The aim is to find the pressure at which the band gap of HfSnO4 (P-4m2) reaches 1.983 eV, within 0.020 eV. Calculations with PBEsol in ABINIT 10.8.3 are used to answer this. Runs can be carried out at 0, 5, 10, 15 and 20 GPa, and at no other settings.

The first run, at 0 GPa, gives 1.878 eV. Because the opening run at the extreme end of the range already produced a value below the target, the search could move in one direction only. At 10 GPa the result was 2.076 eV. A straight line through the last two runs reaches the target at about 5.3 GPa. The nearest available setting is 5 GPa, which gives 1.984 eV. In total three runs were needed, as this result falls within the tolerance.